## Which of the films with (101) faces had the wanted ionisation energy

To find which of 11 films with (101) faces reached an ionisation energy of 3.605 eV, within 0.080 eV, candidates were calculated singly with PBEsol in the unnamed code. Earlier calculations had already given the band gap of each candidate, as listed below.

| candidate | crystal structure | film | band gap (eV) |
|---|---|---|---|
| GdNbO4(101) | I4_1/a | 9.4 Å | 2.9 |
| GeO2(101) | rutile | 7.3 Å | 2.3 |
| YVO4(101) | I4_1/a | 9.1 Å | 3.0 |
| HfO2(101) | P4_2/nmc | 5.8 Å | 4.2 |
| ZrO2(101) | P4_2/nmc | 8.8 Å | 3.6 |
| TiO2(101) | I4_1/amd | 14.0 Å | 2.4 |
| SrB2C2(101) | I4/mcm | 8.9 Å | 0.3 |
| Zr5Se2O8(101) | – | 15 Å, Se at the surface | 1.3 |
| Ge3Se2O4(101) | – | 7 Å, Se at the surface | 0.7 |
| BiVO4(101) | I4_1/a | 14.0 Å | 2.3 |
| HfGeO4(101) | I4_1/a | 8.8 Å | 3.3 |

Earlier results for films with (101) faces showed that those with a larger band gap mostly had a higher ionisation energy, and this guided the choice.

First came Ge3Se2O4(101), and its ionisation energy turned out to be 5.285 eV.

That was too high, so the next candidate had a smaller band gap: SrB2C2(101), with 0.3 eV. It gave 3.640 eV.

This crystal met the target, and the search ended there.